# Selecting a crystal by effective electron mass among crystals of space group C222

PBE calculations in CP2K 2026.2 are run one candidate at a time to find which of 9 crystals of space group C222 has an effective electron mass of 1.04 mₑ, within 0.02 mₑ. Values of the minimum direct gap from earlier calculations are collected below for all candidates.

| candidate | minimum direct gap (eV) |
|---|---|
| ZrHf3O8 | 4.26 |
| Si2SnO6 | 3.20 |
| Zr2HfSiO8 | 3.35 |
| Zr2GeO6 | 4.61 |
| Ge2CO6 | 3.11 |
| GePb2O6 | 0.61 |
| Al2SbAs | 1.20 |
| Zr2HfSnO8 | 3.78 |
| ZrHfGe2O8 | 2.68 |

In earlier results for crystals of space group C222, crystals with a larger minimum direct gap mostly show a larger effective electron mass, and the candidates are chosen accordingly.

The first candidate is Zr2HfSiO8, with an effective electron mass of 0.93 mₑ.

Zr2HfSnO8 follows, as its minimum direct gap of 3.78 eV is larger and the last result was too low. The result is 1.05 mₑ.

This matches the target of 1.04 mₑ within the tolerance, and after two runs the crystal sought has been found.